The question is which of 11 crystals that contain gallium reaches an effective hole mass of 0.24 mₑ within 0.02 mₑ. Calculations with PBE in GPAW 26.7.0 with local orbitals address one candidate at a time. All crystal structures come from a prior relaxation with PBEsol.

For each candidate, the band gap is already available from earlier calculations. Values are listed below.

```
candidate    structure  band gap (eV)
AlGa3O6             Cm            2.6
Ga2In2AsP3          Pm            0.3
Al2Ga2AsP3          Pm            1.3
GaCuSeS             Cc            0.5
GaBP2            P-4m2            0.5
ZnGa2Se4           I-4            1.6
AlGaIn2S6           R3            0.9
Al3Ga4InAs8        R3m            0.6
Ga4SeS3             Pm            1.8
Ga2In2SbP3        Fmm2            0.4
AlGaBP3           P3m1            1.0
```

Earlier results for crystals that contain gallium show that those with a larger band gap mostly have a larger effective hole mass. This guides the choice of candidates.

AlGa3O6 is calculated first: 3.24 mₑ. Above target. Ga2In2AsP3, whose band gap is smaller at 0.3 eV, gives 0.12 mₑ. From a straight line through the last two points, the target corresponds to a band gap of about 0.4 eV. Ga2In2SbP3, at 0.4 eV, comes nearest among those left and yields 0.11 mₑ. The value for Ga2In2SbP3 departs from the target, against expectation from band gap. Other factors matter. The search continues. To raise the result, the search moves to a larger band gap, selecting GaCuSeS (0.5 eV). The value obtained is 0.25 mₑ. This is the crystal that was sought. The search ends.